The aim is to find, among 13 crystals of four elements, a crystal whose band gap equals 5.071 eV to within 0.200 eV. Candidates are evaluated successively by PBE calculations with SIESTA 5.4.2. The crystal structures entering these calculations had been optimized with PBEsol.

The following table gives the known mean atomic mass for all candidates.

| candidate | structure | mean atomic mass (u) |
|---|---|---|
| Sc2AlInN4 | R-3m | 36 |
| AgPtRhBi | F-43m | 154 |
| Al2WMoN4 | P3m1 | 49 |
| ScZnAlO4 | R3m | 29 |
| Cu2HgSnO4 | I-42m | 64 |
| YSc3GaN5 | Cm | 36 |
| ZrSn2PbO8 | Cmm2 | 55 |
| ScZr2AgO6 | I-42m | 43 |
| Si2GeSnO8 | P3m1 | 31 |
| Sr2ZrHfO6 | P4/mbm | 54 |
| HfTiSiC | Pmn2_1 | 67 |
| YAlSi2O7 | C2 | 26 |
| HfTiPb2N4 | Pmc2_1 | 87 |

The choice of the next candidate is informed by earlier results for crystals of four elements, in which the band gap tends to be smaller where the mean atomic mass is higher.

Calculation of the band gap of YSc3GaN5, the first candidate, gives 0.449 eV.

With the result too low, YAlSi2O7 is selected for its lower mean atomic mass (26 u). Its calculated value is 4.965 eV.

This crystal is therefore the one sought, and the search ends after two runs.